Calculations with r2SCAN in GPAW are used to find the biaxial strain in the (0001) plane at which HfTe2 (CdI2 type) has a Fermi velocity of 4.2 ×10⁵ m/s, within 0.1 ×10⁵ m/s. Structural relaxation had been carried out separately, with r2SCAN+D3(BJ), prior to these calculations. Only the settings -3.6, -2.4, -1.2 and 0 % are available for runs.

At 0 %, a value of 3.6 ×10⁵ m/s is obtained in the first run.
-1.2 % was chosen next and gave 4.2 ×10⁵ m/s. It was selected because the first run, made at an extreme setting, gave a value that was too low, which leaves only the settings on one side.
The result is close enough to 4.2 ×10⁵ m/s, so the search is ended. In total, two runs were made.